Our aim was to tune the strain along [010] under uniaxial stress until the mean nearest-neighbour distance of BaSnS2 (P2_1/c) came within 0.0010 Å of 2.6908 Å. All runs were done in VASP 6.6.1 with PBEsol. Only the settings -1, 0, +1 and +2 % were possible for the runs.

The first run, at +2 %, gives 2.7016 Å.

Our current value is too high. From physics we expect that stretching a crystal usually moves its atoms apart. Following that, we chose +1 %, and it gave 2.7004 Å.

The direction was right but the step too short. At 0 %, further along, the result is 2.6940 Å.

Since the last step helped but did not reach the target, we continued to -1 %, which gives 2.6865 Å.

The target of 2.6908 Å lies between the results for -1 % and 0 %, which are neighbouring settings, but neither result is within the tolerance. The closest one is 0 % with 2.6940 Å. A straight line between the two results would reach the target at about -0.4 %.